### Matching a wanted bulk modulus within crystals that contain magnesium

Question: which of 12 crystals that contain magnesium has a bulk modulus of 163 GPa, within 6 GPa? The bulk modulus is calculated one candidate at a time with LDA in VASP.

Earlier calculations give the formation energy of each candidate:

```
candidate	formation energy (eV/atom)
Mg8SiGe3 (Pm-3m)	-0.28
Y3MgTl2 (P-3m1)	-0.43
Mg5SeS4 (I4/mmm)	-1.53
Mg4CdO5 (Immm)	-2.70
Na2MgZn (P6_3/mmc)	0.10
Mg4ZnO5 (Immm)	-2.83
MgAg (CsCl type)	-0.27
MgTiB4 (P6/mmm)	-0.63
MgZrTlIr (F-43m)	-0.34
Mg2CdCu (Heusler)	-0.07
Na2MgHg (P6_3/mmc)	-0.16
MgCdSe2 (P3m1)	-0.89
```

In earlier results for crystals that contain magnesium, formation energy and bulk modulus mostly move in opposite directions: a higher formation energy goes with a lower bulk modulus. The next candidate is chosen on that basis.

Run 1, MgCdSe2: 54 GPa. The result is too low. Moving to a lower formation energy, Mg4ZnO5 at -2.83 eV/atom gives 182 GPa. Drawing a straight line through the last two results gives about -2.54 eV/atom for the formation energy. Of those left, Mg4CdO5 (-2.70 eV/atom) is nearest: 170 GPa. The result is too high. Moving to a higher formation energy, Mg5SeS4 at -1.53 eV/atom gives 80 GPa. Outcome of the search: no match. By the guiding rule and the data, the wanted formation energy lies between -2.70 eV/atom and -1.53 eV/atom, and no untried candidate has a value between these two. Runs made: four runs. Closest value: 170 GPa, for Mg4CdO5.